An ionisation energy to order: picking from films with (001) faces

The goal is a crystal with an ionisation energy of 6.7 eV, within 0.2 eV, from a pool of 11 films with (001) faces. Calculations with r2SCAN, run in GPAW, check the candidates one by one.

Earlier calculations give the band gap of each candidate, as listed below.

| candidate | crystal structure | film | band gap (eV) |
|---|---|---|---|
| BaCuO2(001) | Cmcm | 8.0 Å | 0.78 |
| CsI(001) | rock salt | 11.7 Å | 4.54 |
| BaBr2(001) | Pnma | 14.8 Å | 5.00 |
| SrS(001) | rock salt | 12.0 Å | 3.00 |
| BaO(001) | rock salt | 8.4 Å | 2.42 |
| Ta2O5(001) | C2/c | 8.1 Å | 3.43 |
| CsI3(001) | Pnma | 5.2 Å | 2.33 |
| Rb2CuBr2Cl2(001) | Cmce | 7.1 Å | 1.04 |
| CdO(001) | rock salt | 14.1 Å | 0.18 |
| ZrTiO4(001) | P2_1 | 15.3 Å | 2.87 |
| YAsO4(001) | I4_1/a | 11.1 Å | 4.62 |

The search is guided by earlier results for films with (001) faces, in which a larger band gap usually came with a higher ionisation energy. Calculated first, BaO(001) yields an ionisation energy of 3.2 eV. That is too low, so the next candidate should have a larger band gap: BaBr2(001), at 5.00 eV. It gives 6.6 eV. That is close enough to the target to end the search, after two runs, with this crystal.